In this example, runs with LDA in CP2K 2026.2 are made at different settings of biaxial strain in its plane until the band gap of ZnCl2 (single layer) lies within 0.006 eV of 4.694 eV. The admissible settings are -0.75, 0, +0.75 and +1.5 %, and no values between them are computed.

Starting at 0 %, the calculation gives 4.736 eV. The value is too high. To learn which way it moves, a second run is made at +1.5 %, and the result is 4.639 eV. A straight line through the last two points puts the target near +0.65 %. We run at +0.75 %, the nearest available setting, and obtain 4.691 eV. The target is reached within the tolerance after three runs, and the search ends here.